Calculations with PET-MAD-S 1.6 in UPET 0.3.1 are used to find, among 8 crystals with the cubic perovskite structure, a crystal with a lattice parameter a of 5.2657 Å, within 0.0600 Å. The candidates are treated one at a time.

The table below gives the mean atomic mass of the candidates, known before the search begins.

\begin{tabular}{lr}
\hline
candidate & mean atomic mass (u) \\
\hline
CsScBr3 & 84 \\
KHgBr3 & 96 \\
InWO3 & 69 \\
TiPbSe3 & 98 \\
NaHgH3 & 45 \\
SrHfO3 & 63 \\
NaMoS3 & 43 \\
LiPbH3 & 43 \\
\hline
\end{tabular}

In selecting candidates, use is made of the observation, based on earlier results for crystals with the cubic perovskite structure, that a higher mean atomic mass is mostly associated with a larger lattice parameter a.

The search begins with InWO3, for which the calculation gives 3.9719 Å. To raise the result, a candidate with a higher mean atomic mass is selected, namely KHgBr3 (96 u). It yields 5.5442 Å. Since the result exceeds the target, the next candidate is chosen with a lower mean atomic mass. This is CsScBr3, with a mean atomic mass of 84 u, and its calculation yields 5.4326 Å. The guiding rule, applied to the results gathered so far, confines the mean atomic mass of the wanted crystal to the range from 69 u to 84 u. No candidate that remains untried lies in that range, and the search accordingly concludes after three runs. Of the crystals examined, CsScBr3 came closest, with 5.4326 Å.